**Matching a wanted ionisation energy with one of the sheets that contain phosphorus**

Which of 16 sheets that contain phosphorus has an ionisation energy of 5.318 eV, within 0.040 eV? We calculate the ionisation energy for one candidate at a time, with rev-vdW-DF2 in VASP 6.6.1.

Each candidate's band gap is known from earlier calculations and is shown below.

| candidate | form | band gap (eV) |
|---|---|---|
| AgBiP2Se6 | 2 layers | 1.26 |
| SiP | 2 layers | 1.54 |
| CoAs2PCl2 | 2 layers | 0.21 |
| GePbPBr | 2 layers | 0.60 |
| AlPN2 | single layer | 1.72 |
| CdSnP2S6 | 3 layers | 1.52 |
| MnGeP2Se6 | 2 layers | 0.55 |
| Ti2Tl2AsPSe10 | single layer | 0.92 |
| GeSnPCl | single layer | 1.12 |
| CdPSe3 | 2 layers | 1.16 |
| GeSnPI | single layer | 1.10 |
| ZnPS3 | 2 layers | 2.03 |
| CdPTe3 | 2 layers | 0.56 |
| SnPS3 | 2 layers | 1.60 |
| MgSnP2S6 | single layer | 1.92 |
| B3P2N | single layer | 0.92 |

In earlier results for sheets that contain phosphorus, the ionisation energy mostly rises with the band gap, so a larger band gap points to a higher ionisation energy. This guides our choice. The calculation for AlPN2, the first candidate, gives 6.160 eV. This lies above the target. A crystal with a smaller band gap comes next, namely GePbPBr (0.60 eV), and the result is 5.401 eV. The last two results give a linear estimate of about 0.48 eV for the band gap. Of the remaining crystals, MnGeP2Se6, at 0.55 eV, is nearest, and it gives 5.162 eV. Since the value is too low, the next candidate has a larger band gap: CdPTe3 with 0.56 eV, giving 5.276 eV. The search ends here without a match. From the results so far and the search rule, the crystal we want should have a band gap between 0.56 eV and 0.60 eV, but none of the untried candidates falls in that range. The closest result was that of CdPTe3, at 5.276 eV.